The minimum direct gap of GaInO3 (Cm) as a function of strain along [001] under uniaxial stress

The question for GaInO3 (Cm) is which strain along [001] under uniaxial stress puts its minimum direct gap at 3.622 eV, allowing 0.008 eV either way. We find out with PBE0@PBE calculations in GPAW 26.7.0. The crystal structures had been relaxed with PBEsol before these calculations. Only the settings 0, +1, +2 and +3 % were available for the calculations.

At +2 %, the first calculation gives 3.514 eV. This is too low, but a single point does not show the direction, so we make a second run at +1 %. The result is 3.571 eV. A linear estimate from the last two runs puts the target near +0.1 %, so we run at 0 %, the closest setting available, and get 3.627 eV. The result is within the tolerance, so the search is complete after three runs in total.

Below is the full list of runs from this part of the work, in chronological order.

```
strain (%)  minimum direct gap (eV)
2                             3.514
1                             3.571
0                             3.627
```